The task is to pick from 10 crystals that contain tin the one whose volume per atom is 25.7 Å³, to within 0.6 Å³. Each candidate in turn is calculated with PBE, using VASP 6.6.1.

We already have the mean atomic mass for all candidates. The table lists it.

| candidate | mean atomic mass (u) |
|---|---|
| Lu4CoSn8 (Pmm2) | 131 |
| CaLi4MgSn2 (R-3m) | 41 |
| Cu5AuSn6 (C2/m) | 102 |
| Si2GeSnO8 (P2/m) | 31 |
| LiTlSnSb2 (P-4m2) | 115 |
| V8RuSi2Sn4 (I-42m) | 69 |
| Sr2RuSnO6 (P4/mmm) | 49 |
| Mn3Cu3Sn2 (Amm2) | 74 |
| DyMn6Ge2Sn4 (P6/mmm) | 86 |
| SiGeSn2 (Pm) | 85 |

In crystals that contain tin, a higher mean atomic mass tends to come with a larger volume per atom. Earlier results show this, and it steers the next pick.

1. The first calculation, for Mn3Cu3Sn2, gives a volume per atom of 14.8 Å³.
2. The value is too low. Next comes LiTlSnSb2, whose mean atomic mass is higher, at 115 u. It gives 35.7 Å³.
3. With a straight line through the last two results, we expect the target near a mean atomic mass of 95 u. We take Cu5AuSn6 (102 u) and get 20.1 Å³.

No crystal was found. Judging by the results and the search rule, the wanted mean atomic mass lies between 102 u and 115 u. Every untried candidate falls outside this window. The nearest value came from Cu5AuSn6, with 20.1 Å³.